Our aim is a strain normal to the plane of 2.18 % for Ti2Pd (I4/mmm), within 0.20 %. The setting to vary is the biaxial strain in the (001) plane, and each run is a MACE-MPA-0 calculation in MACE 0.3.16. Runs can be done at -1.5, -0.75, +0.75 and +1.5 %, but not at any setting in between or beyond.

A first calculation at +0.75 % yields −0.93 %.

The current result is too low. Given that a crystal that is stretched in a plane usually gets thinner across it, the setting −1.5 % is the sensible next step, and it yields 2.09 %. This lies within the tolerance, and we stop here after two runs.